Problem: which of 12 crystals of three elements has a c-axis Drude plasma energy of 7.7 eV within 0.2 eV? The c-axis Drude plasma energy is calculated one candidate at a time with PBEsol in GPAW.

Earlier calculations give the following values of Fermi velocity for the candidates.

| candidate | structure | mean Fermi velocity (×10⁵ m/s) |
|---|---|---|
| TiNbGe2 | R-3m | 3.474 |
| TiTaGe2 | P4/mmm | 3.924 |
| AlCuPt | P3m1 | 6.963 |
| TiTaW2 | P4mm | 4.359 |
| TiNbSi2 | R-3m | 3.584 |
| TiVSi2 | P4/mmm | 2.786 |
| CoNiSn2 | P4/mmm | 3.683 |
| TaVC2 | R-3m | 4.937 |
| AlCuAg | P3m1 | 9.243 |
| NbVC2 | P-6m2 | 4.324 |
| PtRhRu2 | P4mm | 4.860 |
| TaCo2Cu | P4/mmm | 4.142 |

For crystals of three elements, earlier results indicate that the c-axis Drude plasma energy is mostly higher where the Fermi velocity is higher. The search uses this as a guide.

The first run, on TiNbSi2, yields 3.1 eV.

Too low. Next: AlCuPt, with a higher Fermi velocity (6.963 ×10⁵ m/s). Result: 7.7 eV.

The tolerance is met, and this crystal is the one looked for. The search took two runs.